# Finding a target Young's modulus among crystals of space group P-43m

We look for a crystal with a Young's modulus of 23 GPa, within 5 GPa. There are 12 crystals of space group P-43m to choose from. Each candidate is calculated on its own, with PET-OMAD-S in UPET 0.3.1.

Earlier calculations provide one more number per candidate, the mean nearest-neighbour distance. See the table.

| candidate | mean nearest-neighbour distance (Å) |
|---|---|
| HfNb3C4 | 2.089 |
| MgCd3Te4 | 2.797 |
| SiGe4Pb3 | 2.554 |
| YSc3Pt4Sb4 | 2.737 |
| Ca4SiBr4 | 2.902 |
| Ga4AsP3 | 2.372 |
| K5Na3S4 | 3.037 |
| Al3BAs4 | 2.261 |
| CaMg7Ge4 | 2.775 |
| Be4Te3S | 2.266 |
| Mg4Ag4Bi3Sb | 2.838 |
| In4AsN3 | 2.252 |

Which candidate comes next? For crystals of space group P-43m, earlier results help. A larger mean nearest-neighbour distance there mostly means a lower Young's modulus.

For CaMg7Ge4, the first candidate, the Young's modulus is 79 GPa. Too high. We move to a larger mean nearest-neighbour distance and choose K5Na3S4, whose mean nearest-neighbour distance is 3.037 Å. The result is 23 GPa. This value is close enough to 23 GPa. We have found our crystal.